This section asks one question. What pressure gives ScZnInO4 (R3m) a band gap of 1.989 eV, within 0.010 eV? Runs with LDA in Quantum ESPRESSO 7.5 settle it. The calculations can be done at 0, 4, 8 and 12 GPa only.

At 0 GPa, the first run yields 1.899 eV. The search started from an extreme setting. That run gave a value that was too low. All remaining settings therefore lie on one side. The next choice was 4 GPa, which gave 1.984 eV. The value falls within the tolerance. The search took two runs in all.